Among 11 crystals that contain indium, which one reaches a minimum direct gap of 1.689 eV, within 0.070 eV? Candidates are calculated one by one with optB88-vdW in SIESTA. Before these runs, all structures were relaxed with PBE. Below is the mean atomic mass of each candidate, which is known in advance.

```
candidate  structure  mean atomic mass (u)
ScGaIn2O6         R3                 44.03
Ga4InN5          R3m                 46.37
Sc3InO6           R3                 34.57
Lu2In3N5        Immm                 76.44
Al5In2BN8       P3m1                 30.46
GaInP2          P3m1                 61.62
In2Se3            Cc                 93.31
InGaZnO4         R3m                 44.85
GaInBN3         P3m1                 39.56
Sc4InN5         C2/m                 36.47
Ga3InO6           R3                 42.00
```

To pick the next candidate, it helps that earlier results for crystals that contain indium show the minimum direct gap mostly falling as the mean atomic mass rises: a higher mean atomic mass tends to mean a smaller minimum direct gap.

For ScGaIn2O6, the first candidate, the calculation gives 2.229 eV. With the last result too high, GaInP2 follows (mean atomic mass 61.62 u, which is higher), and it gives 0.576 eV. The last two results, joined by a straight line, reach the target at a mean atomic mass of about 49.78 u. So next is Ga4InN5, with 46.37 u, giving 0.628 eV. With the last result too low, InGaZnO4 follows (mean atomic mass 44.85 u, which is lower), and it gives 1.163 eV. So the search ends without a match. Going by the results so far and the rule that guided the search, the crystal we want should have a mean atomic mass between 44.03 u and 44.85 u, but none of the untried candidates lies in that window. The closest I got was InGaZnO4, at 1.163 eV.